## Finding the biaxial strain in the (001) plane at which CaLi2GeO4 (I-42m) has the desired mean nearest-neighbour distance

Calculations with SevenNet-l3i5, run in SevenNet 0.13.0, are used to find the biaxial strain in the (001) plane that gives CaLi2GeO4 (I-42m) a mean nearest-neighbour distance of 1.9033 Å within 0.0005 Å. The available settings are limited to -1.5, -1, -0.5 and 0 %, and no runs can be made at other values.

The search begins at 0 %, with a result of 1.9097 Å.
It is known that stretching a crystal usually moves its atoms apart. With the current value too high, this points to -1 % as the next setting, which gives 1.9030 Å.
The result lies within the tolerance of the target value, so the search is complete after two runs.
An interpolation between the runs places the exact target of 1.9033 Å at about -0.955 %.